Dependence of the mean nearest-neighbour distance of SrTiO3 (cubic perovskite) on the strain along [111] under uniaxial stress

This section determines the strain along [111] under uniaxial stress that brings the mean nearest-neighbour distance of SrTiO3 (cubic perovskite) to 2.0970 Å, to within 0.0010 Å, using rigid-ion Morse as implemented in LAMMPS. Calculations are available only at the settings -4.5, -3, -1.5 and 0 %.

The initial run is made at -1.5 % and gives 2.1144 Å. The value so far is too high. Since stretching a crystal usually moves its atoms apart, the next run used -3 %, which gave 2.1054 Å.

A straight line fitted to the previous two runs crosses the target at about -4.4 %. The next calculation uses the closest available setting, -4.5 %, and yields 2.0970 Å. With 2.0970 Å at -4.5 %, the target of 2.0970 Å is reached, and the search is complete after three runs.